Tuning the electron affinity of Ge (P6_3/mmc) by thickness of a hydrogen-capped film with (11-20) faces

Exercise: at which thickness of a hydrogen-capped film with (11-20) faces does the electron affinity of Ge (P6_3/mmc) reach 3.5 eV, within 0.1 eV? We answer this with RPBE calculations in GPAW 26.7.0. The geometries used here come from an earlier relaxation with PBE. Consider only 4.1, 8.1, 12.2 and 16.2 Å, since runs at any other setting are not possible here.

The run at 4.1 Å returns 2.4 eV. At the outermost setting the value is too low. The remaining candidates all lie on one side, and the next is 8.1 Å. This run gives 3.0 eV. The change was in the right direction but insufficient. Continuing to 12.2 Å gives 3.3 eV. We proceed further, to 16.2 Å, because the previous step fell short. It gives 3.5 eV. Since this agrees with the target 3.5 eV within the tolerance, the search stops here.